Volume per atom of CaS (rock salt) as a function of biaxial strain in the (111) plane

The question is at which biaxial strain in the (111) plane the volume per atom of CaS (rock salt) reaches 23.1 Å³, within 0.1 Å³. I answered it with PET-OMat-S calculations in UPET. Any run would have to use one of -0.8, 0, +0.8 and +1.6 %.

At 0 %, the first result is 23.4 Å³. The current value is too high. The relevant fact here is that stretching a crystal usually gives it more volume. Following it, the next setting is -0.8 %. That run gives 23.1 Å³. So the answer is -0.8 %, where the result is 23.1 Å³. The search took two runs.